The question here concerns SiO2 (rutile): for what uniaxial strain along z is its band gap equal to 5.54 eV, within 0.03 eV? I address it with PBE, as implemented in the unnamed plane-wave code. The available data are limited to the settings -3, -2.4, -1.8, -1.2, -0.6 and 0 %.

At 0 %, the starting point, the result is 5.04 eV. I began at one end of the range of settings, and the result there was too low. All remaining candidates lie on the opposite side, so the second run uses −0.6 %. It gives 5.17 eV.

From the last two runs, a linear estimate puts the target at roughly −2.31 %. At −2.4 %, the nearest available setting, the result is 5.55 eV. With this result inside the tolerance, no further runs are needed. The search took three runs.